The search covers 9 films with (11-20) faces for an electron affinity of 4.4 eV, within 0.1 eV. Each candidate is run separately with PBE in VASP.

Earlier calculations give the band gap of each candidate:

| candidate | crystal structure | film | band gap (eV) |
|---|---|---|---|
| GaP(11-20) | R-3m | 7.8 Å | 1.02 |
| GaInN2(11-20) | R3m | 10.2 Å | 0.62 |
| Mg4CdSe5(11-20) | R3m | 6.4 Å | 2.30 |
| Li2ICl(11-20) | R-3m | 10.0 Å | 3.60 |
| Cd2TeSe(11-20) | R3m | 9.1 Å | 1.31 |
| Al2Ga3As3P2(11-20) | R3m | 8.0 Å | 1.15 |
| SrCaTeS(11-20) | R3m | 6.6 Å | 1.31 |
| GaIn4Sb3As2(11-20) | R3m | 4.5 Å | 1.21 |
| BaAg2S2(11-20) | P-3m1 | 4.4 Å | 1.27 |

Since a larger band gap has mostly meant a smaller electron affinity for films with (11-20) faces in earlier results, the next candidate is picked by its band gap. Starting with GaIn4Sb3As2(11-20), the calculated electron affinity is 3.7 eV. The result is too low. Next comes GaInN2(11-20), whose band gap is smaller (0.62 eV). It gives 4.7 eV. From the last two results, a straight line points to a band gap near 0.80 eV. GaP(11-20) is nearest among those left, with 1.02 eV, and gives 4.1 eV. Outcome: none. By the search rule and the results so far, the band gap should lie between 0.62 eV and 1.02 eV. No remaining candidate has a band gap in that interval. The nearest value came from GaInN2(11-20) (4.7 eV).